**Finding the biaxial strain in the (001) plane that gives Al2S3 (Cc) a chosen band gap**

For Al2S3 (Cc), the biaxial strain in the (001) plane is sought at which the band gap comes to 4.478 eV (within 0.020 eV). The runs use PBE0@PBE in GPAW. Relaxation of the structures was done first, with PBEsol. The accessible settings are limited to -4.5, -3, -1.5 and 0 %.

The first run, at 0 %, gives 4.676 eV. With the first run at the edge of the range already too high, the remaining candidates all lie on one side. The next is -1.5 %, with 4.590 eV. By a straight line through the last two points, the target lies at about -3.5 %. -3 % is nearest and gives 4.511 eV. Not far enough yet. At -4.5 %, further in the same direction, the result is 4.425 eV. Result: no setting qualifies. The neighbours -4.5 % and -3 % bracket 4.478 eV without reaching the tolerance. -3 % is nearer, with 4.511 eV. On a straight line between them, 4.478 eV is reached at about -3.6 %.